This section seeks the biaxial strain in the (010) plane for which Cs2Pb2IBr5 (Cmmm) attains a volume per atom of 40.2 Å³, allowing a deviation of 0.1 Å³. The volume per atom is calculated with LDA using CP2K 2026.2. Runs were possible at -0.8, 0, +0.8 and +1.6 % only, and the discussion below is confined to these settings.

At 0 %, the initial calculation yields a value of 39.7 Å³.

At +1.6 %, the calculation gives 40.8 Å³. This setting was selected because the preceding value was too low and because stretching a crystal usually gives it more volume.

A linear estimate based on the last two runs places the target near +0.73 %. The closest setting that can be used is +0.8 %, and there the result is 40.2 Å³.

The result agrees with the target of 40.2 Å³ to within the tolerance, so no further runs are required.